The pressure is sought at which the lattice parameter c of AlGa2AsP2 (P3m1) comes to 9.64 Å, within 0.01 Å. The lattice parameter c is calculated with GFN1-xTB in tblite 0.8.0. Only the settings 0, 2, 4 and 6 GPa are available for calculation.

The first run is at 0 GPa and gives 9.74 Å. The value is too high. Given that pressure usually shortens the lattice parameters, the appropriate next setting is 4 GPa. The run with 4 GPa gives 9.56 Å. By a straight line through the last two points, the target lies at about 2.2 GPa. Next run at 2 GPa, the nearest possible setting, gives 9.64 Å. This is close enough to the target, and the search ends here after three runs.